### Biaxial strain in the (010) plane as a route to a target in-plane stress in FeB2 (Pnma)

Calculations with PBEsol in VASP 6.6.1 are used to find at which biaxial strain in the (010) plane the in-plane stress of FeB2 (Pnma) comes to -7.754 GPa, within 1.000 GPa. Runs could be performed at -2, -1, +1 and +2 % and at no other settings.

A first calculation at +1 % gives 6.811 GPa. Here the value was too high, and more stretching needs more tensile stress. The next setting chosen on that basis was -1 %, giving -7.389 GPa. Since this is within the tolerance of the target value, the search was complete after two runs.